Which of 8 crystals of space group P222_1 that contain sulfur has a volume per atom of 23.5 Å³, within 0.1 Å³? The volume per atom is calculated with MACE-MPA-0 in MACE, one candidate at a time. Already available for every candidate is its mean atomic mass:

| candidate | mean atomic mass (u) |
|---|---|
| ScInCu2S4 | 51.89 |
| ScInAu2S4 | 85.24 |
| MgZnCd2S4 | 55.34 |
| Li2ScInS4 | 37.74 |
| GeSnS4 | 53.26 |
| ZrWS4 | 67.22 |
| VCrS4 | 38.53 |
| ScInAg2S4 | 62.97 |

Earlier results for crystals of space group P222_1 that contain sulfur show that those with a higher mean atomic mass mostly have a larger volume per atom. This guides the choice of candidates.

The first candidate is GeSnS4, with a volume per atom of 27.3 Å³. The value exceeds the target, so the next candidate has a lower mean atomic mass. VCrS4, at 38.53 u, gives 24.0 Å³. Too high, so next comes a crystal with a lower mean atomic mass: Li2ScInS4, at 37.74 u. It gives 23.5 Å³. That is the crystal sought. Search complete after three runs.